For La2MgTiO6 (P2_1/c), the aim is a uniaxial stress of 2.36 GPa, within 0.20 GPa, and the quantity to be varied is the strain along [100] under uniaxial stress. The calculations were carried out at the CHGNet 0.3.0 level in the chgnet package. Calculations are, however, available only at -1.6, -0.8, +0.8 and +1.6 %, so the answer must be drawn from these settings alone.

At -1.6 %, the calculation yields -2.43 GPa. Because more stretching needs more tensile stress, a value that is too low indicates which side of the range to explore. The next run, at -0.8 %, yields -1.24 GPa. A straight line through the last two runs reaches the target at about +1.62 %. The nearest available setting is +1.6 %, which gives 2.49 GPa. As this is within the tolerance of the target, the search is complete, having required three runs in all.

The calculations just described are summarised, run by run and in the order performed, in the following table.

| strain (%) | uniaxial stress (GPa) |
|---|---|
| -1.6 | -2.43 |
| -0.8 | -1.24 |
| 1.6 | 2.49 |